At which pressure does the change in volume per atom of Al2CoNi (P4/mmm) reach -5.4 %, within 0.2 %? Calculations with LDA in Quantum ESPRESSO 7.5 can answer this. Runs were possible at a fixed set of settings only. These were 4, 8, 12 and 16 GPa.

The first run is at 4 GPa. It gives -2.0 %.

A value that is too high at an end of the range leaves just one direction to go. So the search moves to 8 GPa. This run gives -3.7 %.

A linear estimate puts the target at roughly 12.0 GPa. We try 12 GPa, the nearest setting, and get -5.3 %.

The value is within the tolerance. No further runs are needed.